One of 13 crystals that contain arsenic is wanted whose formation energy is −0.08 eV/atom within 0.01 eV/atom. The formation energy comes from PBEsol+D3(BJ) runs in VASP 6.6.1, one crystal per run. Previous calculations provide the mean nearest-neighbour distance for each candidate, shown in the table.

| candidate | mean nearest-neighbour distance (Å) |
|---|---|
| Al2In4As5P (P3m1) | 2.4973 |
| Al4As3P (P-43m) | 2.3941 |
| Al2In2BiAs3 (Pm) | 2.5090 |
| In2AsP (P3m1) | 2.5488 |
| In4SbAs3 (P-43m) | 2.6433 |
| Al4As3P (Pmm2) | 2.3965 |
| MgGeAsP (I2_12_12_1) | 2.3982 |
| ZnCdAsCl (R3m) | 2.4513 |
| As2TeC2 (P-3m1) | 2.0731 |
| LiBeAs (P4/nmm) | 2.3819 |
| ZnCdAsBr (R3m) | 2.4717 |
| Ga2In2SbAs3 (Pm) | 2.5022 |
| Al2In2SbAs3 (Pm) | 2.5000 |

Among crystals that contain arsenic, a larger mean nearest-neighbour distance has mostly gone with a higher formation energy in earlier results, and the search uses this. Starting with Al2In4As5P, the formation energy comes out at −0.19 eV/atom. Too low, so next comes a crystal with a larger mean nearest-neighbour distance: In2AsP, at 2.5488 Å. It gives −0.13 eV/atom. A straight line through the last two results puts the target at a mean nearest-neighbour distance of about 2.5917 Å. Nearest among the rest is In4SbAs3 (2.6433 Å), which gives −0.07 eV/atom. The crystal fits the target −0.08 eV/atom. The search is finished.